## Which share of Ir replaced by Co gives Ga3Ir (P4_2/mnm) the wanted lattice parameter a

Which share of Ir replaced by Co puts the lattice parameter a of Ga3Ir (P4_2/mnm) at 6.4573 Å, allowing 0.0200 Å either way? Runs with MACE-MPA-0 in MACE provide the answer. The calculations could be run only at 0, 25, 50, 75 and 100 %.

At 75 %, the first calculation yields 6.2868 Å. That is too low. A single run does not show which way to go, so a second run follows at 100 %. It gives 6.2037 Å.

The last two runs define a straight line. It hits the target at roughly 24 %. At 25 %, the nearest setting, the value is 6.4533 Å. That counts as a match for 6.4573 Å. The search stops after three runs.